### Selection of a crystal from crystals that contain lanthanum by its Debye temperature

The search is for a crystal among 14 crystals that contain lanthanum whose Debye temperature is 259 K within 10 K. Calculations with SevenNet-l3i5 in SevenNet are done for one candidate at a time. Earlier calculations provide volume per atom for all candidates, as summarised below.

```
candidate  structure  volume per atom (Å³)
LaAuPb        P6_3mc                 27.80
LaAl2BiO6      Fm-3m                 11.00
RbLaHf2O6     P4/mmm                 14.20
LaYSi2O7        C2/m                 14.12
LaTaSe2O2       R-3m                 18.96
LaLuNb2O8         C2                 13.22
LaNiPt4         Cmmm                 18.19
LaYTa2O8          C2                 13.35
BaLaRu2O6      Fm-3m                 13.09
LaYBe2O5          Cc                 11.07
La2In8Co      P4/mmm                 25.25
LaTiAgO4        I4mm                 13.39
La2AsO2       I4/mmm                 21.07
LaAl2Pb2       P-3m1                 28.88
```

Previous results on crystals that contain lanthanum were used as a guide. For these, a larger volume per atom has mostly been accompanied by a lower Debye temperature.

A first calculation for LaAl2BiO6 yields 562 K. Too high a value is obtained, so the search moves to a larger volume per atom. La2In8Co, at 25.25 Å³, gives 177 K. The linear estimate based on the last two points gives a volume per atom of about 22.21 Å³. Among the candidates not yet calculated, La2AsO2 is closest at 21.07 Å³. It gives 256 K. This is therefore the crystal that was being looked for, with the target of 259 K met within tolerance.